Here we're looking for the biaxial strain in the (110) plane that gives MgZnO2 (P-4m2) a volume per atom of 12.092 Å³, within 0.010 Å³. The calculations are done with PBE in Quantum ESPRESSO 7.5. The runs are limited to -2.4, -1.6, -0.8 and 0 %, with nothing in between.

First try: 0 %, which gives 12.256 Å³. We know that stretching a crystal usually gives it more volume. With the current value too high, the sensible next step is -1.6 %, and that gives 12.125 Å³.

Good direction, so we keep going to -2.4 %, which gives 12.051 Å³. We end up between -2.4 % and -1.6 %, two adjacent settings whose results straddle 12.092 Å³. Neither is close enough. If we pick the nearer, that's -1.6 % at 12.125 Å³, and a straight line between the two results crosses the target at around -1.96 %.